Aim: among 15 crystals that contain bismuth, find one with a band gap of 2.830 eV (tolerance 0.100 eV). Each candidate is calculated in turn with PBEsol+D3, using SIESTA. Before these runs the structures were relaxed with a different method, PBEsol.

Candidates with their known mean atomic mass:

| candidate | mean atomic mass (u) |
|---|---|
| Ag2BiSbS4 (C2/m) | 84 |
| NaBiS2 (I4_1/amd) | 74 |
| LaAl2BiO6 (P4_2/mcm) | 50 |
| Ag2BiPS4 (C2/m) | 73 |
| LaAl2BiO6 (P4/nbm) | 50 |
| AuBiS2 (R-3m) | 118 |
| Cs2AgBiBr6 (P4/mmm) | 106 |
| NaBiS2 (Cccm) | 74 |
| NaLiBi2Se4 (P4mm) | 95 |
| AgBiS2 (R-3m) | 95 |
| GaBiO3 (R3c) | 65 |
| Cs2AgBiBr6 (I4/mmm) | 106 |
| CuBiS2 (Pnma) | 84 |
| NaBiS2 (P4/mmm) | 74 |
| LaAl2BiO6 (I-42m) | 50 |

Past results for crystals that contain bismuth: where the mean atomic mass is higher, the band gap is mostly smaller. Choosing candidates on that basis. The first crystal calculated is Ag2BiPS4, giving 0.000 eV. Since the last result is too low, tried LaAl2BiO6 (P4_2/mcm) (a lower mean atomic mass, 50 u) and got 2.822 eV. Match found: this is the crystal that was looked for. Search closed.